**Which biaxial strain in the (10-10) plane brings MgCd2S3 (P6_3mc) to the wanted band gap**

Here is how I looked for the biaxial strain in the (10-10) plane that brings the band gap of MgCd2S3 (P6_3mc) to 1.431 eV, within 0.008 eV. All runs used PBE in VASP. Keep in mind that the calculations can only be done at -1, 0, +1 and +2 %.

At 0 %, the first result was 1.594 eV. Too high, but with only one run I couldn't tell which way to move. A second run at +1 % gave 1.514 eV.

Going by a straight line through the last two points, about +2.0 % should hit the target. The nearest setting, +2 %, gave 1.433 eV. With that, the target of 1.431 eV is met within the tolerance, and the search is done.